**Volume per atom of SrO (rock salt) as a function of share of Sr replaced by Ca: locating a target value**

This section determines, by TPSS calculations in VASP, the share of Sr replaced by Ca that brings the volume per atom of SrO (rock salt) to 14.9 Å³ with a tolerance of 0.2 Å³. It should be borne in mind that the workflow permits runs at 0, 25, 50, 75 and 100 % alone.

The first run, at 25 %, gives 16.6 Å³. The value is too high. With only one point there is no indication of direction, so a second run follows at 75 %, giving 14.9 Å³. This is within tolerance of the target, so the search ends here.